To find the biaxial strain in the (11-20) plane that brings the mean nearest-neighbour distance of ZnCdO2 (R3m) to 2.0498 Å (within 0.0005 Å), a series of PBE calculations was run in VASP 6.6.1. Only the following settings can be checked: -1, -0.5, 0, +0.5 and +1 %.

A first calculation at 0 % returns 2.0489 Å. At this stage the value is too low. Given that stretching a crystal usually moves its atoms apart, +0.5 % is the setting to try. It returns 2.0516 Å. No available setting meets the target. Neighbours 0 % and +0.5 % bracket 2.0498 Å, yet both miss the tolerance. Closest: 0 %, at 2.0489 Å. Linear interpolation puts the target at about +0.17 %.